Which of 8 films that contain selenium has an electron affinity of 4.84 eV, within 0.02 eV? The electron affinity is calculated with BEEF-vdW in VASP, one candidate at a time. The geometries come from an earlier relaxation with HSE06. The table lists the band gap of every candidate, taken from earlier calculations.

```
candidate          crystal structure    film  band gap (eV)
Sr5TeSe4(001)                   I4/m  12.6 Å            2.3
Pb2TeSe(010)                    C2/m   4.4 Å            1.3
InHgPSe(11-20)                   R3m  12.6 Å            0.7
Zn4CdTe4Se(100)                 Imm2   4.3 Å            2.2
Ba2HfSe4(100)                 I4/mmm  12.8 Å            0.8
SrAlGaSe4(101)                P4/nbm   7.2 Å            2.0
Mg2Cd3Te3Se2(010)                 Cm   6.7 Å            1.8
SnPb4TeSe4(010)                  R3m   8.7 Å            0.9
```

Earlier results for films that contain selenium show that those with a larger band gap mostly have a smaller electron affinity. This guides the choice here.

SrAlGaSe4(101) is run first and yields 3.95 eV. Too low. Next comes Pb2TeSe(010), with a smaller band gap of 1.3 eV, giving 3.66 eV. Against the rule of thumb, Pb2TeSe(010) moved the result away from the target, so band gap alone does not decide. The search continues. To bring the value up, InHgPSe(11-20) follows, whose band gap of 0.7 eV is smaller. Result: 4.84 eV. This is the crystal the search was for, and no further candidate is checked.